Problem: find the pressure for which the lattice parameter c of Al3Ga3As2N4 (Amm2) equals 25.67 Å within a tolerance of 0.20 Å. Calculations use PET-OMAD-S in UPET 0.3.1. Consider only 0, 5, 10 and 20 GPa, since runs at any other setting are not possible here.

We begin at 0 GPa and obtain 27.84 Å.
With the value too high, the next setting is chosen on the side indicated by the fact that pressure usually shortens the lattice parameters. This is 10 GPa, and the result is 26.07 Å.
The value moved toward the target but did not reach it, so we continue to 20 GPa. The result is 25.24 Å.
The settings 10 GPa and 20 GPa are neighbours, and the target 25.67 Å lies between their results, but neither result is within the tolerance. The closer of the two is 10 GPa, with 26.07 Å. Linear interpolation between the two results reaches the target at about 14.8 GPa.